We search 15 crystals that contain aluminium for a longitudinal speed of sound of 6.60 km/s, within 0.10 km/s, calculating one candidate after another with PBE as implemented in VASP 6.6.1.

The mean atomic mass is already known for each candidate and is listed below.

| candidate | mean atomic mass (u) |
|---|---|
| Al4Co3Rh (Im-3m) | 48.5 |
| Al2SbAs (P-4m2) | 62.7 |
| Al4SbP3 (P-43m) | 40.3 |
| Ba2NbAlO6 (P4/mmm) | 49.1 |
| AlBPN (P3m1) | 20.7 |
| AlGa4As5 (R3m) | 68.0 |
| Pr2TiAlO6 (R-3) | 45.3 |
| Al3Ga3AsP5 (Pmm2) | 43.3 |
| Al4Sb3As (P-43m) | 68.5 |
| TaNb2AlW4 (P4/mmm) | 141.1 |
| NbAlRu2 (Heusler) | 80.5 |
| AlGaIn2Sb4 (P-4m2) | 101.7 |
| AlGa2N3 (P-3m1) | 34.7 |
| LiAl3 (Cu3Au type) | 22.0 |
| ScAlCu2O4 (C2/m) | 32.9 |

The choice is guided by earlier results for crystals that contain aluminium: those whose mean atomic mass is higher mostly have a longitudinal speed of sound that is lower.

The first candidate is LiAl3, with a longitudinal speed of sound of 7.30 km/s.

Since the result is above the target, the next candidate should have a higher mean atomic mass. We pick ScAlCu2O4 (32.9 u), which gives 6.92 km/s.

A linear estimate through the two most recent results gives a mean atomic mass of about 42.1 u. Of the candidates still available, Al3Ga3AsP5 lies nearest at 43.3 u, and its result is 6.45 km/s.

From a linear estimate based on the last two results, the target lies at a mean atomic mass of about 40.0 u. Among those left, Al4SbP3 is nearest (40.3 u) and gives 6.58 km/s.

This crystal fits the target of 6.60 km/s, which ends the search.